Search among 12 films with (001) faces for an electron affinity of 3.59 eV within 0.10 eV, calculating one candidate at a time with PBEsol in GPAW 26.7.0.

Each candidate already has a calculated band gap, listed below.

```
candidate       crystal structure                     film  band gap (eV)
AlN(001)                rock salt                    6.1 Å           3.23
Si3Ge(001)                   P2/m          6.7 Å, H-capped           0.95
KNaTe(001)                   Pnma                   13.9 Å           1.87
Ba2SnO4(001)                    –  13 Å, Ba at the surface           2.51
Na3Li2Cl5(001)                  –  14 Å, Li at the surface           4.89
SnO2(001)                    Pbcn                   10.5 Å           0.66
LuVO4(001)                 I4_1/a                   11.0 Å           2.50
RhSbS(001)                  P2_13                    6.0 Å           0.30
NaH(001)                rock salt                   21.5 Å           3.25
LuAgSe2(001)           P2_12_12_1                    6.7 Å           2.04
BaSe(001)               rock salt                   13.1 Å           1.76
BaO2(001)                  I4/mmm                    6.8 Å           2.26
```

Earlier results for films with (001) faces show that those with a larger band gap mostly have a smaller electron affinity. This guides the choice. First candidate: SnO2(001), electron affinity 6.67 eV. The result is too high, so AlN(001) follows, its band gap larger at 3.23 eV. Result 1.70 eV. Linear estimate from the last two results: band gap about 2.25 eV. Closest remaining is BaO2(001), at 2.26 eV, giving 2.12 eV. The result is too low, so BaSe(001) follows, its band gap smaller at 1.76 eV. Result 2.49 eV. That is too low, so the next candidate has a smaller band gap: Si3Ge(001), with 0.95 eV. It gives 3.63 eV. This crystal meets the target of 3.59 eV within tolerance. Search ends.